# Selection of a crystal of prescribed minimum direct gap from crystals of space group C2

Sequential PBEsol calculations in GPAW are used to identify, among 12 crystals of space group C2, a crystal with a minimum direct gap of 2.0 eV within 0.1 eV.

From earlier calculations, the candidates have the following mean nearest-neighbour distances:

| candidate | mean nearest-neighbour distance (Å) |
|---|---|
| WGe3O8 | 1.776 |
| SnC3O8 | 1.423 |
| GeC3O8 | 1.407 |
| Si2Se3S | 2.223 |
| BaLaBiI8 | 3.259 |
| B3AsO6 | 1.416 |
| LiAgP2Se6 | 2.317 |
| SiGeSn2O8 | 1.750 |
| Ge3Sn3N8 | 1.897 |
| Na4SiCS6 | 2.203 |
| Ga2Cu2Se3S | 2.327 |
| Cs2AlGaS4 | 2.608 |

Among crystals of space group C2, previous calculations indicate that those with a larger mean nearest-neighbour distance mostly have a smaller minimum direct gap, which is used to select the next candidate.

The first calculation, for Ga2Cu2Se3S, yields 0.3 eV.

The last value lies below the target. Moving to a smaller mean nearest-neighbour distance, WGe3O8 (1.776 Å) is calculated, and 1.1 eV is obtained.

The value falls short of the target. B3AsO6, whose mean nearest-neighbour distance is smaller at 1.416 Å, is calculated next. It gives 4.9 eV.

Linear estimate: mean nearest-neighbour distance of about 1.691 Å. Among the remaining candidates, SiGeSn2O8 (1.750 Å) is nearest and yields 2.7 eV.

The search ends without a match. Based on the results so far and the rule guiding the search, the sought crystal should have a mean nearest-neighbour distance between 1.750 Å and 1.776 Å, but none of the untried candidates falls in this range. The closest result is that of SiGeSn2O8, with 2.7 eV.